Using rigid-ion Morse in LAMMPS, we look for the biaxial strain in the (001) plane at which Ba2ZrTiO6 (P4/mmm) has a density of 5.992 g/cm³, give or take 0.010 g/cm³. The settings we can compute are limited to -1, 0, +1 and +2 %.

At 0 %, the first run gives 6.149 g/cm³.

So far the result is too high. We know that stretching a crystal usually lowers its density, and that points the search toward +2 %. The run with +2 % gave 5.986 g/cm³.

That is within the tolerance, so the search stops here.

For reference, interpolation between the runs gives about +1.93 % for exactly 5.992 g/cm³.